Among 9 crystals of space group Pm-3m, one with a transverse speed of sound of 4.0 km/s is wanted. Results within 0.1 km/s count as a match. The transverse speed of sound comes from PBEsol calculations in the unnamed code, done for one candidate after another.

Earlier calculations give the mean nearest-neighbour distance for every candidate. We collect them in the following table.

```
candidate,mean nearest-neighbour distance (Å)
CsRb3F4,2.8564
NbO,2.0956
Ca3ZnO,2.5797
Y3ZnN,2.5523
La4Se3S,2.9847
HfTa3CN3,2.2103
Ti3CdN,2.2388
Ta3WC4,2.2077
ScIn3N4,2.3051
```

Earlier results for crystals of space group Pm-3m show a trend. Those with a larger mean nearest-neighbour distance mostly have a lower transverse speed of sound. We use this to guide the choice.

I started with HfTa3CN3. The calculation gives 3.4 km/s. This result is too low. So the next candidate should have a smaller mean nearest-neighbour distance. I chose NbO, with a mean nearest-neighbour distance of 2.0956 Å. It gives 4.7 km/s. A straight line through the last two results puts the target at a mean nearest-neighbour distance of about 2.1574 Å. Of the remaining candidates, Ta3WC4 comes nearest, with 2.2077 Å. It gives 4.0 km/s. Ta3WC4 meets the target with 4.0 km/s. This took three runs.